This search looks for the strain along [110] under uniaxial stress at which K3TaNb2O9 (P4mm) has a band gap of 3.395 eV, within 0.004 eV. Each run uses HSE06@PBE in GPAW 26.7.0. The structures used here come from an earlier relaxation with PBEsol. Runs are available only at 0, +1, +2 and +3 %.

The search starts at 0 %. The result is 3.443 eV. The starting setting was the most extreme one available. Its value exceeded the target. Settings on the far side do not exist, so the search moved the other way. With +1 %, the value is 3.424 eV. The last change helped, but not enough. The next setting is +2 %. There the value is 3.396 eV. The target of 3.395 eV is reached within the tolerance. The search ends here after three runs.